Goal: find among 15 aluminium vacancies one with a defect formation energy of 11.39 eV within 0.30 eV. Candidates are calculated one after another using MACE-MPA-0 in MACE 0.3.16. Earlier calculations give the outward shift of the neighbours for every candidate. These values are listed here.

```
candidate     crystal structure                                                      defect  mean outward shift of neighbours (Å)
BaAl9Fe2                 P6/mmm                 Al vacancy (10-fold site), cell of 23 atoms                                   0.0
ZnAlInSe4                   I-4                                Al vacancy, cell of 34 atoms                                   0.0
Al6Sb3As2P                   Pm                  Al vacancy (site 5 of 6), cell of 47 atoms                                  -0.3
TaAlCu                     Amm2  Al vacancy (next to 2 Al, 4 Cu and 6 Ta), cell of 35 atoms                                   0.0
TaAl10W                    P312                  Al vacancy (site 1 of 5), cell of 35 atoms                                   0.0
TiNbAl2Ru4                 R-3m                                Al vacancy, cell of 31 atoms                                   0.0
AlBN2                       R3m                                Al vacancy, cell of 27 atoms                                   0.0
Ta2AlC                 P6_3/mmc                                Al vacancy, cell of 31 atoms                                   0.0
Al4GaInN6                    Cm                  Al vacancy (site 4 of 4), cell of 35 atoms                                   0.2
Al5Ag3                     Amm2                  Al vacancy (site 1 of 4), cell of 31 atoms                                   0.0
Al4SbAs2P                  P3m1                 Al vacancy (next to 4 As), cell of 31 atoms                                  -0.2
AlInSbAs                 P222_1                                Al vacancy, cell of 31 atoms                                  -0.2
Al2Ga2Sb2AsP                 Pm        Al vacancy (next to 1 As and 3 Sb), cell of 31 atoms                                  -0.4
AlNi                  CsCl type                                Al vacancy, cell of 31 atoms                                   0.0
Al4Bi2O9                   Pbam                  Al vacancy (6-fold site), cell of 29 atoms                                   0.3
```

The search relies on earlier results for aluminium vacancies. In these, the defect formation energy is mostly higher where the outward shift of the neighbours is larger.

Candidate 1 is the Al vacancy in ZnAlInSe4. The calculated defect formation energy is 4.57 eV. Too low. So the next pick has a larger outward shift of the neighbours. The Al vacancy in Al4Bi2O9, with 0.3 Å, gives 11.29 eV. The target was 11.39 eV. This crystal meets it. No further candidates are needed.